### Search for the biaxial strain in the (001) plane that gives ScInN2 (P-4m2) a target in-plane stress

At which biaxial strain in the (001) plane does the in-plane stress of ScInN2 (P-4m2) come to 1.2 GPa, within 0.2 GPa? Calculations with PBEsol, run in GPAW 26.7.0, are used to answer this. Calculations are possible at -2, -1, +1 and +2 % and at no other setting.

The search begins at +2 %, which gives 2.2 GPa. So far the result is too high. It is known that more stretching needs more tensile stress. The next setting was therefore −1 %, which gave −1.3 GPa. A straight line through the last two runs reaches the target at about +1.1 %. The nearest available setting, +1 %, gives 1.2 GPa. This is close enough to the target. The search was completed in three runs.